In this search, the setting that changes is the share of Li replaced by Na, and the goal is a density of 2.682 g/cm³ for LiF (rock salt), within 0.004 g/cm³. All runs use PBE+D3(BJ) in CP2K. The calculations can only be carried out at a fixed set of settings, namely 0, 33.3, 66.7 and 100 %.

Starting at 100 %, the calculation returns 2.774 g/cm³.

The first run already used a setting at one end of the available range, and its result came out too high. That leaves only settings on one side to try, so the next run uses 33.3 %. It gives 2.685 g/cm³.

That result lies within the tolerance, and the search ends here, after two runs.